**Search over biaxial strain in the (100) plane for a target maximum zone-centre phonon frequency without LO shift in W3MoO12 (P4)**

Calculations with PBEsol in the unnamed code were run to find the biaxial strain in the (100) plane that brought the maximum zone-centre phonon frequency without LO shift of W3MoO12 (P4) to 1055 cm⁻¹ within 1 cm⁻¹. No runs could be made outside the settings -3, -2, -1 and 0 %.

The search started at 0 %, which gave 1050 cm⁻¹. The search started from an end setting, where the value was found to be too low. This left settings on one side only. -1 % followed and yielded 1056 cm⁻¹. The tolerance was met, and the search ended here. For reference, interpolating between the runs gave about -0.83 % for exactly 1055 cm⁻¹.